# Finding the strain along [100] under uniaxial stress that gives Ge8TeSe5S2 (Pm) a chosen band gap

This page records a search for the strain along [100] under uniaxial stress at which the band gap of Ge8TeSe5S2 (Pm) comes to 1.00 eV, with a tolerance of 0.01 eV. All runs use HSE06@PBE in GPAW 26.7.0. Structures were not relaxed in these runs but taken from a prior relaxation with rev-vdW-DF2. Any answer must be taken from the settings that can actually be run, which are -2, -1, 0, +1 and +2 %.

A first calculation at +1 % yields 1.12 eV. This is above the target. With only one point, the direction is not yet clear, so we try 0 % next, which gives 1.05 eV. The linear estimate based on the last two results is about -0.7 %, so the next run is at -1 %, the nearest available setting. It gives 1.00 eV. The result lies within the tolerance, which ends the search after three runs.